Search over biaxial strain in the (0001) plane for a chosen density of Fe2Co (R32)

Target: a density of 9.69 g/cm³ for Fe2Co (R32), within 0.02 g/cm³. Calculations with PET-MAD-S 1.6 in UPET 0.3.1 search over biaxial strain in the (0001) plane. Runs can be made at -2.25, -1.5, -0.75 and 0 % and at no other settings.

The search starts at 0 % and gets 9.58 g/cm³. It is known that stretching a crystal usually lowers its density. With the current value too low, the next setting is −1.5 %, giving 9.80 g/cm³. On a straight line through the last two points, the target lies at about −0.75 %. A run at the nearest setting, −0.75 %, gives 9.69 g/cm³. That meets the target of 9.69 g/cm³ within tolerance. The search stops here, after three runs.